For AgGaS2 (I-42d), the task is to locate the thickness of a film with (110) faces that gives a minimum direct gap of 1.686 eV, with a tolerance of 0.050 eV. The runs are done with PBE in CP2K. The calculations can only be run at the following settings: 4.1, 6.1, 8.2 and 10.2 Å.

At 4.1 Å, the starting point, the result is 2.660 eV. Since the first run, made at the end of the range, gave a value that was too high, every setting that could lower it lies on the same side. We take 6.1 Å next and find 2.001 eV.

That step was not large enough, although the direction was correct. At 8.2 Å, further along, the result is 1.719 eV. Since this lies within the tolerance, no further runs are needed. In total the search took three runs.